Search among 15 crystals of three elements for a maximum zone-centre phonon frequency without LO shift of 840.21 cm⁻¹ (tolerance 30.00 cm⁻¹). Each candidate run separately, PET-OMAD-S in UPET.

Table of candidates with mean atomic mass, known in advance:

| candidate | mean atomic mass (u) |
|---|---|
| TaNb5N6 (Cm) | 60.79 |
| HfSi5N8 (I-4) | 30.78 |
| AgAuSe (Fddd) | 127.94 |
| ReTeS (F-43m) | 115.29 |
| CaSiAs2 (I-42d) | 54.50 |
| Li2InPt (F-43m) | 80.95 |
| ZrHfSi2 (Pmn2_1) | 81.47 |
| ZrMoN2 (P-3m1) | 53.80 |
| Ga2Cd3Pt3 (Pmm2) | 132.74 |
| CuAgSe (P4/nmm) | 83.46 |
| WMoSe6 (P4mm) | 94.20 |
| WMoS6 (Cmmm) | 59.02 |
| Cu3AgPt2 (Amm2) | 114.78 |
| VWO5 (I4mm) | 44.97 |
| TiMoN2 (R3m) | 42.96 |

For crystals of three elements, earlier results give a trend: where the mean atomic mass is higher, the maximum zone-centre phonon frequency without LO shift is mostly lower. The choice of candidates follows this.

The first candidate, ReTeS, gives 427.48 cm⁻¹. To bring the result up, WMoS6 is calculated next, with a lower mean atomic mass of 59.02 u. It gives 498.87 cm⁻¹. Below target, so lower mean atomic mass next: HfSi5N8, mean atomic mass 30.78 u, gives 949.06 cm⁻¹. Linear estimate: mean atomic mass about 37.61 u. Closest remaining candidate TiMoN2 (42.96 u): 821.81 cm⁻¹. This crystal fits. No further candidates checked.